The biaxial strain in the (11-20) plane at which W4Mo3N7 (P-6m2) reaches the target density

This search looks for the biaxial strain in the (11-20) plane at which the density of W4Mo3N7 (P-6m2) equals 12.82 g/cm³, with a tolerance of 0.04 g/cm³. The calculations are done with r2SCAN in VASP. Runs can be performed at -2.4, -1.2, 0, +1.2 and +2.4 % and at no other settings.

The first run, at 0 %, gives 13.01 g/cm³. The value so far is too high. Since stretching a crystal usually lowers its density, the next setting is +1.2 %. It gives 12.80 g/cm³.

This is within the tolerance, and the search ends. Interpolation between the runs gives about +1.09 % for a value of exactly 12.82 g/cm³.